At which biaxial strain in the (001) plane does VWSe2N2 (P4/mmm) have a density of 8.116 g/cm³, within 0.040 g/cm³? The calculations below, done with PBE+D3(BJ) in VASP 6.6.1, answer this. The available settings for runs are -3, -1.5, 0, +1.5 and +3 %, and no others.

I started at +3 %, which gives 7.921 g/cm³. The value so far is too low. Since stretching a crystal usually lowers its density, the next run was 0 %, which gave 8.295 g/cm³. Drawing a straight line through the last two results puts the target near +1.4 %. I ran the nearest setting, +1.5 %, and got 8.108 g/cm³. This lies within the tolerance of the target, which ends the search.